Calculations with MACE-MPA-0 in MACE are used to find a biaxial strain in the (0001) plane for TaNb2CN2 (P3m1). At that setting, the volume per atom should equal 11.331 Å³ within 0.010 Å³. Only the settings 0, +0.5, +1 and +1.5 % can be computed. Values between them are not available.

At 0 %, the starting point, the value is 11.178 Å³. The current value is too low. We recall that stretching a crystal usually gives it more volume. This points to +0.5 % as the next setting, and the calculation gives 11.257 Å³. A linear estimate from the last two results points to about +0.97 %. We take the closest setting, +1 %, and obtain 11.335 Å³. This is within the tolerance. No further run is needed.